Among 11 crystals that contain lithium, one with an effective electron mass of 0.179 mₑ within 0.020 mₑ is sought. Candidates are calculated one after the other with r2SCAN using GPAW 26.7.0. Structural relaxation had been carried out beforehand with PBEsol, and the resulting structures were used without further change.

For each candidate, the band gap has been determined in previous calculations, as summarised in the table below.

```
candidate	structure	band gap (eV)
Na7LiS4	P-43m	3.215
LiGaTe2	I-42d	2.045
Na2LiAlH6	Fm-3m	3.330
LiGaSiO4	C2/m	4.304
Li5SbO	F-43m	1.294
Li5BiO	F-43m	0.603
LiYF4	I4_1/a	8.971
Li8Te3S	Pm-3m	2.831
LiTa2AgO6	R3	2.545
CsLiSnN2	P-4m2	0.918
Li2NbBiO6	R3	1.960
```

In selecting candidates, use is made of the observation, based on earlier results for crystals that contain lithium, that a larger band gap is mostly associated with a larger effective electron mass.

The first candidate is Li8Te3S, with an effective electron mass of 0.345 mₑ.

This value is too high, so a crystal with a smaller band gap is considered next: Li5SbO, whose band gap is 1.294 eV. It gives 0.187 mₑ.

With this result, the crystal sought has been found, the target of 0.179 mₑ having been met after two runs.